Selecting from crystals of space group R-3m that contain silicon by elastic constant C11

Which of the 10 crystals of space group R-3m that contain silicon has an elastic constant C11 of 354.1 GPa, within 8.0 GPa? We calculate the elastic constant C11 of one candidate after another with MACE-MPA-0 in MACE. Each candidate has already had its mean nearest-neighbour distance calculated, and these earlier results are summarised below.

```
candidate   mean nearest-neighbour distance (Å)
NiRuSi4                                  2.3804
ZrNiSi4                                  2.3988
CoPdPt2Si8                               2.4254
Si3Ge                                    2.3810
FeRuSi4                                  2.3535
Si5CN8                                   1.8082
VNiSi4                                   2.3647
Ni3PtSi8                                 2.3566
CoNi2RuSi8                               2.3495
CoNi2IrSi8                               2.3401
```

Within crystals of space group R-3m that contain silicon, those with a larger mean nearest-neighbour distance have in earlier results mostly shown a lower elastic constant C11, so the mean nearest-neighbour distance serves as a guide when choosing among the candidates. Beginning with CoNi2RuSi8, we find an elastic constant C11 of 214.4 GPa. The result is too low, so we pick CoNi2IrSi8, which has a smaller mean nearest-neighbour distance of 2.3401 Å. Its calculation gives 229.2 GPa. That is too low, so the next candidate should have a smaller mean nearest-neighbour distance: Si5CN8, with 1.8082 Å, which gives 623.8 GPa. After three runs, the search stops without finding the crystal it was meant to find. The rule behind the search and the values obtained so far place the wanted mean nearest-neighbour distance between 1.8082 Å and 2.3401 Å, but no remaining candidate has a mean nearest-neighbour distance in that range. Of the crystals computed, CoNi2IrSi8 came closest, with 229.2 GPa.